Finding the pressure that gives Ni2HN (P-4m2) a chosen lattice parameter a

At what pressure does the lattice parameter a of Ni2HN (P-4m2) reach 2.581 Å, to within 0.004 Å? We answer this with calculations using PBEsol in VASP. The choice is restricted to 0, 4, 8 and 16 GPa, since these are the only settings at which a run can be made.

The search opens with a run at 0 GPa, which gives 2.621 Å. So far the value is too high. Physics gives a clear hint here: pressure usually shortens the lattice parameters. Following that hint, we move to 4 GPa and obtain 2.600 Å. Drawing a straight line through the last two results, we expect the target at roughly 7.6 GPa. We run at 8 GPa, the closest available setting, and obtain 2.580 Å. This is within the tolerance, and the search ends here after three runs.